This page records a search for the strain along [100] under uniaxial stress that gives BaCu2O2 (I4_1/amd) a density of 6.00 g/cm³, within 0.01 g/cm³. All runs were made with r2SCAN in VASP. Only the settings -1, 0, +1 and +2 % can be used for the runs.

A first run at 0 % gives 5.97 g/cm³. Because stretching a crystal usually lowers its density, a value that is too low indicates on which side the next setting should lie. The setting -1 % was taken and yielded 6.00 g/cm³. The result lies close enough to the target, and no further runs are needed. In total, two runs were made.